Selecting among films that contain aluminium by their electron affinity

The question here is which of 14 films that contain aluminium has an electron affinity of 5.312 eV to within 0.100 eV. We calculate the electron affinity candidate by candidate with PBE, using CP2K. Before the calculations reported here, each structure was relaxed with PBEsol. For reference, the table below lists the band gap of each candidate, taken from earlier calculations.

<table>
<tr><th>candidate</th><th>crystal structure</th><th>film</th><th>band gap (eV)</th></tr>
<tr><td>Sc3Al2N5(100)</td><td>C2/m</td><td>17.7 Å</td><td>0.335</td></tr>
<tr><td>AlAuS3(010)</td><td>Cc</td><td>22.5 Å</td><td>0.271</td></tr>
<tr><td>Al4GaAs5(100)</td><td>I-4</td><td>18.0 Å</td><td>0.654</td></tr>
<tr><td>ScAlGaN3(11-20)</td><td>P3m1</td><td>9.7 Å</td><td>1.952</td></tr>
<tr><td>Al2O3(001)</td><td>C2/m</td><td>16.4 Å</td><td>2.810</td></tr>
<tr><td>Al2Ga2InAs5(11-20)</td><td>R3m</td><td>6.1 Å</td><td>0.263</td></tr>
<tr><td>BaAlSiH(11-20)</td><td>P3m1</td><td>10.8 Å</td><td>0.450</td></tr>
<tr><td>CaAlInO4(11-20)</td><td>R3m</td><td>8.5 Å</td><td>1.960</td></tr>
<tr><td>Al5Sb4As(11-20)</td><td>R3m</td><td>8.6 Å</td><td>0.754</td></tr>
<tr><td>ScAlO3(001)</td><td>Pnma</td><td>9.8 Å</td><td>3.603</td></tr>
<tr><td>AlInAsP(11-20)</td><td>R3m</td><td>6.1 Å</td><td>0.540</td></tr>
<tr><td>ScAlIn2N4(010)</td><td>–</td><td>8 Å, N at the surface</td><td>1.223</td></tr>
<tr><td>Sc3AlN4(11-20)</td><td>R-3m</td><td>7.8 Å</td><td>0.211</td></tr>
<tr><td>Al3As2P(010)</td><td>Cc</td><td>6.0 Å</td><td>0.181</td></tr>
</table>

Earlier work on films that contain aluminium shows that their band gap and electron affinity mostly move in opposite directions: a larger band gap tends to mean a smaller electron affinity. This informs our choice. We begin with Al2O3(001), whose electron affinity comes out at 3.972 eV. Since the value is too low, the next candidate should have a smaller band gap. We chose ScAlIn2N4(010), with 1.223 eV, and found 3.637 eV. Contrary to the rule of thumb, ScAlIn2N4(010) takes us further from the target. The band gap evidently does not decide everything, and the search goes on. Being below the target, this calls for a candidate with a smaller band gap. Sc3AlN4(11-20), at 0.211 eV, gives 3.115 eV. Against expectation, the value for Sc3AlN4(11-20) moved away from the target, so the band gap is only part of the picture. We continue nonetheless. Since the value is too low, the next candidate should have a smaller band gap. We chose Al3As2P(010), with 0.181 eV, and found 5.258 eV. This meets the target of 5.312 eV within the tolerance, so the search ends with this crystal.